A target volume per atom for ZnSe (zinc blende) and the strain along [111] under uniaxial stress that yields it

This search concerns ZnSe (zinc blende). We want its volume per atom to come to 23.61 Å³, within 0.03 Å³, by choosing the strain along [111] under uniaxial stress. Each setting is calculated with MACE-MPA-0 in MACE 0.3.16. The calculations can be done only at -2, -1, 0, +1 and +2 %.

At 0 %, the first run gives 23.74 Å³. The last result was too high. The next step follows from the fact that stretching a crystal usually gives it more volume. We therefore try -2 %. The run gives 23.50 Å³. The last two runs give a linear estimate of about -1.1 %. The nearest available setting is -1 %. There we get 23.62 Å³. The result agrees with 23.61 Å³ within the tolerance. The search ends after three runs.

All runs just described are gathered in the table below. Read it from top to bottom to follow the order of the work.

```
strain (%)  volume per atom (Å³)
0                          23.74
-2                         23.50
-1                         23.62
```